Among 9 films with (11-20) faces that contain sulfur, I looked for one with an ionisation energy of 6.31 eV, within 0.07 eV, calculating the ionisation energy with r2SCAN in VASP for one candidate at a time.

For each candidate, the band gap has been calculated previously and is given in the following table.

```
candidate          crystal structure    film  band gap (eV)
KInS2(11-20)                    R-3m   5.9 Å            2.2
CdHgTeS(11-20)                  P3m1   8.7 Å            1.4
CsCrS2(11-20)                   R-3m   5.5 Å            0.4
Mg2Zn2SeS3(11-20)               P3m1   5.9 Å            3.2
Hg3TeS2(11-20)                  P3m1   8.8 Å            1.0
CdPbTeS(11-20)                   R3m   4.2 Å            2.0
MgCdSeS(11-20)                  P3m1  12.5 Å            2.4
Pb2TeS(11-20)                   R-3m  10.9 Å            0.4
MgS(11-20)                  wurtzite  14.1 Å            4.1
```

The search was guided by a trend seen in earlier results for films with (11-20) faces that contain sulfur, namely that a larger band gap mostly comes with a higher ionisation energy. The first calculation, for CsCrS2(11-20), gave 3.10 eV. To bring the value up, the next crystal needed a larger band gap. I took MgS(11-20), with 4.1 eV, and the result was 6.75 eV. That is too high, so I took a crystal with a smaller band gap next: Mg2Zn2SeS3(11-20), with a band gap of 3.2 eV. It gave 6.15 eV. I regret that the search ended without finding a crystal that meets the requirement. By the rule that guided it and by the results obtained, the band gap of the wanted crystal should fall between 3.2 eV and 4.1 eV. No untried candidate lies in that interval. Of all the crystals computed, Mg2Zn2SeS3(11-20) came closest, with 6.15 eV.